This section reports on a search among 11 crystals of space group Pmc2_1 that contain nitrogen for one with a formation energy of -0.9256 eV/atom, with a tolerance of 0.0300 eV/atom. Each candidate is calculated in turn with PBE in VASP 6.6.1.

For each candidate, the mean nearest-neighbour distance has been determined in earlier calculations. These values are as follows.

<table>
<tr><th>candidate</th><th>mean nearest-neighbour distance (Å)</th></tr>
<tr><td>AlGaPN</td><td>2.07</td></tr>
<tr><td>ScGaN2</td><td>2.00</td></tr>
<tr><td>YGaN2</td><td>2.04</td></tr>
<tr><td>GaAlN2</td><td>1.92</td></tr>
<tr><td>AlGaAsN</td><td>2.10</td></tr>
<tr><td>In2PN</td><td>2.30</td></tr>
<tr><td>AlGaSbN</td><td>2.15</td></tr>
<tr><td>TaNbN2</td><td>2.05</td></tr>
<tr><td>Al2PN</td><td>2.04</td></tr>
<tr><td>InAlN2</td><td>1.97</td></tr>
<tr><td>GaInN2</td><td>2.02</td></tr>
</table>

Within crystals of space group Pmc2_1 that contain nitrogen, earlier results suggest that the formation energy is mostly higher where the mean nearest-neighbour distance is larger. The candidates are chosen with this in mind.

1. The search started from AlGaAsN, for which the calculated formation energy is -0.4304 eV/atom.
2. Since the value exceeds the target, the next candidate was chosen with a smaller mean nearest-neighbour distance. This is InAlN2, at 1.97 Å, and the result was -0.6194 eV/atom.
3. Because the result is too high, a candidate with a smaller mean nearest-neighbour distance followed, namely GaAlN2 with 1.92 Å. The calculated value is -0.9357 eV/atom.

As this agrees with the target of -0.9256 eV/atom, the crystal in question is the one sought, found after three runs.